**Which biaxial strain in the (001) plane gives Ge2Sn (C2/m) the right volume per atom**

At which biaxial strain in the (001) plane does Ge2Sn (C2/m) reach a volume per atom of 28.66 Å³, within 0.06 Å³? We answer that by running PBE+D3 calculations in CP2K 2026.2. Keep in mind that the choices are 0, +1, +2 and +3 %. We can't do a run at any other setting.

We start at 0 % and get 27.86 Å³. We know that stretching a crystal usually gives it more volume. With the current value too low, the sensible next step is +1 %, and that gives 28.25 Å³.

If you draw a straight line through the last two points, it reaches the target near +2.1 %. So we go to +2 %, the closest available, and get 28.64 Å³. This result meets the target within the tolerance, and with three runs made, we're finished.